Which biaxial strain in the (001) plane gives Mg3BN3 (P4/mmm) the wanted volume per atom

This search looks for the biaxial strain in the (001) plane at which the volume per atom of Mg3BN3 (P4/mmm) comes to 10.14 Å³, within 0.03 Å³, using LDA in GPAW. The search is limited to the settings -2, -1, 0, +1 and +2 %.

The first run, at −2 %, gives 9.96 Å³. The value so far is too low. Since stretching a crystal usually gives it more volume, the search moves to −1 %, which gives 10.13 Å³. That is within the tolerance, which ends the search after two runs.